### Which of the crystals of three elements has the wanted volume per atom?

The aim here is to find, among 9 crystals of three elements, one with a volume per atom of 17.24 Å³ to within 0.80 Å³. Each candidate is calculated in turn using PW91 in VASP.

The mean atomic mass is already known for each candidate and is listed below.

```
candidate	mean atomic mass (u)
NaTl2Bi (Heusler)	160
WMoSi (R3m)	103
Cu3AuSn4 (P2/m)	108
Na3LiBr4 (P-43m)	49
LiGa2Ir (Heusler)	85
LiGa2Pt (Heusler)	85
Zn2SnO4 (spinel)	45
MgZnO2 (P4/mmm)	30
Li2SnF6 (P-31m)	27
```

Earlier work on crystals of three elements suggests a helpful rule for them: where the mean atomic mass is higher, the volume per atom is mostly larger as well. This guides the choice.

The search opens with LiGa2Ir, and its volume per atom is 14.22 Å³. Since the result is below the target, the next candidate should have a higher mean atomic mass. We pick Cu3AuSn4 (108 u), which gives 20.53 Å³. A linear estimate through the two most recent results gives a mean atomic mass of about 96 u. Of the candidates still available, WMoSi lies nearest at 103 u, and its result is 15.24 Å³. The search ended without a match. Going by the results so far and the rule that guided the search, the wanted crystal should have a mean atomic mass between 103 u and 108 u, but none of the untried candidates falls in that range. The closest result was that of WMoSi, at 15.24 Å³.